Which of these 8 films that contain copper has a surface energy of 1.5 J/m², within 0.1 J/m²? The surface energy is calculated with PET-OMAD-S+D3(BJ) in UPET, one candidate at a time. From earlier calculations, the candidates have the following values of mean nearest-neighbour distance.

| candidate | crystal structure | film | mean nearest-neighbour distance (Å) |
|---|---|---|---|
| CuInS2(110) | I-42d | 9.7 Å | 2.2795 |
| InCuO2(10-10) | R-3m | 4.8 Å | 1.8676 |
| TiCu4S4(001) | I-42m | 10.5 Å | 2.2609 |
| Cu2O(111) | Pn-3m | 9.8 Å | 1.8163 |
| CuScO2(11-20) | R-3m | 6.4 Å | 1.8501 |
| GaCuSe2(110) | I-42d | 7.9 Å | 2.3388 |
| GaCuTeS(11-20) | R3m | 6.0 Å | 2.2952 |
| CuCl(110) | zinc blende | 9.4 Å | 2.2322 |

Earlier results for films that contain copper show that those with a larger mean nearest-neighbour distance mostly have a lower surface energy, which helps guide the choice. The first crystal calculated is TiCu4S4(001). Its surface energy is 0.7 J/m². To bring the value up, a crystal with a smaller mean nearest-neighbour distance is needed. CuScO2(11-20), with a mean nearest-neighbour distance of 1.8501 Å, gives 1.4 J/m². That is close enough to 1.5 J/m², which makes this the crystal the search was after.